We looked for the biaxial strain in the (010) plane at which the volume per atom of NiPtSi2 (Pmc2_1) comes to 13.46 Å³, give or take 0.03 Å³. All runs were done with PET-OMat-S in UPET 0.3.1. We only have calculations at -2, -1, 0, +1 and +2 %, so those are the settings to choose from.

A first calculation at 0 % comes out at 13.70 Å³. The value so far is too high. Since stretching a crystal usually gives it more volume, the next setting to try is -2 %, which gives 13.44 Å³. This is close enough to the target of 13.46 Å³, and the search ends after two runs.